Dependence of the lattice parameter a of WSi2 (I4/mmm) on share of Si replaced by Ge

For WSi2 (I4/mmm), the share of Si replaced by Ge is sought at which the lattice parameter a comes to 4.6794 Å, with a tolerance of 0.0050 Å. The runs are vdW-DF3-opt1 calculations performed in Quantum ESPRESSO 7.5. Only the settings 0, 12.5, 62.5, 87.5 and 100 % are accessible to the calculations.

A first calculation at 62.5 % gives 4.6363 Å. The first result lies below the target, but the direction in which to proceed cannot be inferred from one run. At 87.5 %, the value is 4.6647 Å. The last step went in the right direction but not far enough. The next run, at 100 %, further along, gives 4.6773 Å. With this result inside the tolerance, the search ends.